## Searching among crystals of space group I4/mmm for a given maximum zone-centre phonon frequency without LO shift

We search 10 crystals of space group I4/mmm for a maximum zone-centre phonon frequency without LO shift of 644.40 cm⁻¹, allowing a deviation of 20.00 cm⁻¹. The calculations, one candidate at a time, use PET-MAD-S 1.6+D3(BJ) in UPET. Earlier calculations already give the mean nearest-neighbour distance for each candidate, as listed in the following table.

```
candidate  mean nearest-neighbour distance (Å)
Sc4AlN5                                  2.122
Sc4GaN5                                  2.168
Ag5Br4F                                  2.557
Ca4CI4                                   2.925
Ca4CBr4                                  2.781
Ag5Cl4F                                  2.505
Sr2TiO4                                  2.105
Ag5I4F                                   2.645
Ba3Y2S6                                  2.722
NaBrF                                    2.276
```

We can guide the search with a trend seen in earlier results for crystals of space group I4/mmm: where the mean nearest-neighbour distance is larger, the maximum zone-centre phonon frequency without LO shift is mostly lower. As a first candidate we take Sc4AlN5, which gives 783.03 cm⁻¹. Since we are above the target, the next candidate should have a larger mean nearest-neighbour distance. We choose NaBrF, whose mean nearest-neighbour distance is 2.276 Å, and get 363.32 cm⁻¹. From the last two results, a linear estimate gives a mean nearest-neighbour distance of roughly 2.173 Å. Among the candidates left, Sc4GaN5 is nearest with 2.168 Å. The result is 710.16 cm⁻¹. We were looking for a crystal that meets the target of 644.40 cm⁻¹, and three runs have not produced one. Following the rule that guided the search and taking the results so far into account, such a crystal would need a mean nearest-neighbour distance somewhere between 2.168 Å and 2.276 Å. None of the candidates still untried lies in that range, so the search closes here, with the 710.16 cm⁻¹ of Sc4GaN5 as the closest result.